On the pressure required for a given lattice parameter a of CaZnTeSe (R3m)

The aim was a lattice parameter a of 4.027 Å for CaZnTeSe (R3m), to within 0.006 Å, by adjusting the pressure. The calculations used PBEsol in VASP 6.6.1. The available settings are limited to 0, 1.5, 3 and 6 GPa, so the answer has to be taken from among these.

At 6 GPa, the calculation gives 3.974 Å. Because pressure usually shortens the lattice parameters, and the current value is too low, the appropriate next step is 3 GPa. The run there gives 4.031 Å.

This agrees with 4.027 Å within the tolerance, so no further runs are needed. Exactly 4.027 Å would be expected at about 3.21 GPa, by interpolation between the runs.